Among 8 crystals of space group P6_3mc, we look for one with a band gap of 3.127 eV, to within 0.070 eV. Each candidate is calculated in turn, with PBE0@PBE in GPAW. For the structures, we relied on a prior relaxation with PBEsol. Here are the candidates with their known mean atomic mass:

| candidate | mean atomic mass (u) |
|---|---|
| ZnO | 40.69 |
| ZnTe | 96.49 |
| ZnS | 48.72 |
| Zn3CdTe4 | 102.37 |
| KMgSb | 61.72 |
| Zn2CdTe3 | 104.33 |
| ZnSe | 72.18 |
| MgS | 28.18 |

For crystals of space group P6_3mc, earlier results suggest a simple rule: a higher mean atomic mass mostly means a smaller band gap. We follow it here. Starting with ZnO, we get 3.208 eV. The value is too high. Going to a higher mean atomic mass, the next candidate is ZnS at 48.72 u, giving 4.177 eV. The result for ZnS moved away from the target, against the rule of thumb, so the mean atomic mass is not all that counts. We carry on with the search. Since the result is above the target, we pick ZnSe, with a higher mean atomic mass of 72.18 u. Result: 3.117 eV. So this is the crystal we wanted, and the search ends here.